We look for the strain along [0001] under uniaxial stress that brings the volume per atom of InAlN2 (P3m1) to 13.398 Å³, allowing a deviation of 0.010 Å³. Each run uses PBE in VASP 6.6.1. Runs are possible at -1, 0, +1 and +2 % and at no other setting.

The search begins with a run at 0 %, which gives 13.256 Å³. The value so far is too low. Since stretching a crystal usually gives it more volume, the next setting to try is +1 %, which gives 13.326 Å³. The linear estimate from the last two runs is about +2.0 %. The closest setting we can use is +2 %, and there the result is 13.399 Å³. This is within the tolerance of the target, so the search ends here.